## Finding the pressure at which SnO2 (rutile) has the desired band gap

For SnO2 (rutile), the pressure is sought at which the band gap equals 1.05 eV to within 0.02 eV. The calculations use PBE in FLEUR. The crystal structures had been relaxed beforehand with a different method, PBEsol. Only the settings 0, 1.5, 3 and 6 GPa are available for runs.

The first run, at 0 GPa, gives 0.98 eV. The first value, obtained at the extreme setting, falls short of the target. Only one side is left open, and the next run, with 3 GPa, gives 1.13 eV. A straight line through the last two runs reaches the target at about 1.4 GPa. The nearest setting available is 1.5 GPa, which gives 1.06 eV. Since this is within the tolerance, the search is closed, having taken three runs in total.